Which of 13 crystals of four elements has a mean nearest-neighbour distance of 2.85 Å, within 0.03 Å? We calculate the mean nearest-neighbour distance for one candidate at a time, with PET-OMat-S in UPET. Known mean atomic masses of the candidates:

| candidate | structure | mean atomic mass (u) |
|---|---|---|
| KMnP2S7 | C2 | 34.58 |
| TiVNiGe | Pmn2_1 | 57.53 |
| In4NiAg6Au | Cm | 113.51 |
| BaAlSiH | P3m1 | 48.35 |
| Na2MgMn3O8 | R-3m | 25.94 |
| Al5CoNi3Ru | Amm2 | 47.10 |
| Ga2InAs2P | Imm2 | 72.51 |
| AlGa5As2P4 | P3m1 | 54.11 |
| GaPt12GeSn2 | I4/mmm | 170.05 |
| TiAl3Ni3W | R3m | 61.09 |
| Zn4TeSe2S | Pm | 72.39 |
| MgAl2Se2S2 | C2 | 42.90 |
| AlIn2BN4 | Cm | 40.43 |

Earlier results show that for crystals of four elements the mean atomic mass and the mean nearest-neighbour distance mostly rise together: a higher mean atomic mass, a larger mean nearest-neighbour distance. The choice follows this rule. MgAl2Se2S2 comes first and gives 2.35 Å. The result is below the target, so the next candidate has a higher mean atomic mass. In4NiAg6Au, at 113.51 u, gives 2.85 Å. This is the crystal that was looked for, and the search ends.